Which of 13 crystals with the cubic perovskite structure has a minimum direct gap of 3.577 eV, within 0.300 eV? The minimum direct gap is calculated with HSE06@PBE in GPAW 26.7.0, one candidate at a time. Before these calculations, the structures were relaxed using PBE. Candidates with their known mean atomic mass:

| candidate | mean atomic mass (u) |
|---|---|
| SiPbO3 | 56.7 |
| KTaO3 | 53.6 |
| RbMgF3 | 33.4 |
| RbPbBr3 | 106.5 |
| PbZrO3 | 69.3 |
| HfPbO3 | 86.7 |
| MgHfO3 | 50.2 |
| BaZrO3 | 55.3 |
| SrZrO3 | 45.4 |
| KCdF3 | 41.7 |
| CaZrO3 | 35.9 |
| CsCaF3 | 46.0 |
| KMgF3 | 24.1 |

For crystals with the cubic perovskite structure, earlier results link a higher mean atomic mass mostly to a smaller minimum direct gap. The next candidate is picked accordingly.

1. Start with RbMgF3: 9.285 eV.
2. To come down, the search turns to a higher mean atomic mass: HfPbO3 (mean atomic mass 86.7 u) yields 3.520 eV.

This crystal is therefore the answer, found after two runs.